Matching of a target Debye temperature within a set of crystals that contain phosphorus

Calculations with PET-MAD-S 1.6 in UPET 0.3.1 are used to find, among 13 crystals that contain phosphorus, a crystal whose Debye temperature equals 245.5 K to within 10.0 K. Only one candidate is calculated at a time.

The mean nearest-neighbour distance of each candidate, known from earlier calculations, is listed in the following table.

```
candidate,structure,mean nearest-neighbour distance (Å)
BP,wurtzite,1.96
Al7GaP8,Pm,2.37
GaIn5BiP5,Pmm2,2.55
Zn2Ge2SbAsP2,P1,2.40
Ga2AsP,R3m,2.39
AlIn2AsP2,Cm,2.45
In6AsP5,P3m1,2.56
In2SbP,P4/mmm,2.91
Ga4Sb2AsP,P3m1,2.49
Al3B2As3P2,Imm2,2.23
CdPbP2,R3m,2.57
Al2GaP3,Imm2,2.37
Al2GaAs2P,P1,2.41
```

Among crystals that contain phosphorus, earlier results indicate that the Debye temperature is mostly lower where the mean nearest-neighbour distance is larger. This trend was used in selecting candidates.

A first calculation is performed for Al3B2As3P2 and yields a Debye temperature of 522.9 K.

With the result above the target, Ga4Sb2AsP is selected next for its larger mean nearest-neighbour distance of 2.49 Å. This yields 295.5 K.

The straight line through the latest two results reaches the target near a mean nearest-neighbour distance of 2.55 Å. GaIn5BiP5, whose mean nearest-neighbour distance of 2.55 Å is the closest of the remaining candidates, is calculated next and gives 247.5 K.

This crystal is thus the one sought, and no further candidates were calculated. In total, three runs were made.